### TiBr2 (single layer): solving for the strain along a shortest lattice vector under uniaxial stress at a given electron affinity

We want the strain along a shortest lattice vector under uniaxial stress at which TiBr2 (single layer) has an electron affinity of 4.18 eV, to within 0.01 eV. The runs use HSE06 in Quantum ESPRESSO. Before these calculations, the structures had been relaxed with r2SCAN. The available settings are -1.2, 0, +1.2 and +2.4 %. There are no runs at any other setting.

First run, at 0 %: 4.09 eV. That is too low, and one run does not tell us which way to go. So a second run at +1.2 %: it gives 4.16 eV. That moved toward the target without reaching it. The next run, further on at +2.4 %, gives 4.21 eV. The search ends without a match. The target of 4.18 eV falls between the results for +1.2 % and +2.4 %, which are neighbours, but both miss the tolerance. +1.2 % comes closest with 4.16 eV. Interpolating linearly gives about +1.7 % for the target.